This section looks for a band gap of 1.87 eV, to within 0.08 eV, among 10 crystals of space group F-43m. The band gap of each candidate is computed separately with PBE in PySCF. Before these calculations, all structures had been relaxed with PBEsol.

Each candidate's mean atomic mass is known beforehand and is given here.

| candidate | mean atomic mass (u) |
|---|---|
| Li2AgSb | 60.9 |
| TaVCo4 | 77.9 |
| Li2AuSb | 83.2 |
| TbLuFe4 | 92.9 |
| EuCdCuPd | 108.6 |
| CsRbPtCl6 | 69.6 |
| RbKNiF6 | 33.0 |
| FeCoRuSi | 61.0 |
| BaSrZrHfO6 | 59.1 |
| Li2CuSb | 49.8 |

The choice is guided by earlier results for crystals of space group F-43m, in which a higher mean atomic mass mostly coincides with a smaller band gap.

Starting with TaVCo4, the result is 0.00 eV.

This is too low, so a crystal with a lower mean atomic mass is next: Li2CuSb, with a mean atomic mass of 49.8 u. It gives 0.45 eV.

The result falls short of the target. The next candidate therefore has a lower mean atomic mass: RbKNiF6 (33.0 u), which gives 1.84 eV.

The crystal matches the target value 1.87 eV within the tolerance, which ends the search.